## Finding the pressure that gives Al5CoNi2Ru (Pmm2) a set density

We look for the pressure that brings the density of Al5CoNi2Ru (Pmm2) to 5.568 g/cm³, to within 0.050 g/cm³, with SevenNet-0 calculations run in SevenNet 0.13.0. No setting other than 0, 4, 8 and 16 GPa can be run.

Starting point: 0 GPa, giving 5.140 g/cm³. The value so far is too low. Since pressure raises the density, the next setting is 4 GPa, which gives 5.303 g/cm³.

A linear estimate based on the last two runs gives about 10.5 GPa. The closest setting available is 8 GPa, with 5.442 g/cm³. Right direction, too small a step. The next run is further on, at 16 GPa, and gives 5.669 g/cm³. Neither 8 GPa nor 16 GPa, two neighbouring settings, gives a result within the tolerance, although 5.568 g/cm³ lies between their results. 16 GPa comes closest with 5.669 g/cm³. The interpolated setting is about 12.4 GPa.